**The pressure that brings NiAs (NiAs type) to the wanted maximum zone-centre phonon frequency without LO shift**

The task is to find the pressure at which NiAs (NiAs type) has a maximum zone-centre phonon frequency without LO shift of 310 cm⁻¹, within 2 cm⁻¹. I use PET-OMAD-S calculations in UPET 0.3.1 for it. The available runs cover 0, 2, 4 and 8 GPa, with nothing in between.

The first run, at 8 GPa, gives 331 cm⁻¹. The first run was made at an extreme of the available settings, and the value obtained was too high. Only the settings on one side therefore remain, and 4 GPa is taken next. It gives 314 cm⁻¹. Since the last step goes the right way without getting there, I try 2 GPa, further on, and get 305 cm⁻¹. Although 310 cm⁻¹ falls between the results for the neighbouring settings 2 GPa and 4 GPa, neither of them comes within the tolerance, so the search ends without a match. Of the two, 4 GPa comes closest with 314 cm⁻¹, and interpolating linearly between them puts the target near 3.1 GPa.